**Step by step: choosing the strain along [100] under uniaxial stress for a wanted effective electron mass in Ag2TeO3 (C2/m)**

For Ag2TeO3 (C2/m), we looked for the strain along [100] under uniaxial stress at which the effective electron mass was 1.11 mₑ, give or take 0.01 mₑ. We ran PBEsol in VASP at one setting after another. We restricted ourselves to -3, -2, -1 and 0 %, because no calculations could be carried out at any other setting.

As a starting point we chose 0 %. The result was 1.02 mₑ. We had started at one end of the range, and the result there was already too low. Because no setting lay further out on that side, the search could only continue in the other direction. The next run used -1 % and returned 1.05 mₑ.

We drew a straight line through the last two results. It crossed the target at about -3.0 %, so we ran the nearest available setting, -3 %, and got 1.11 mₑ. This was within the tolerance, so the search stopped here.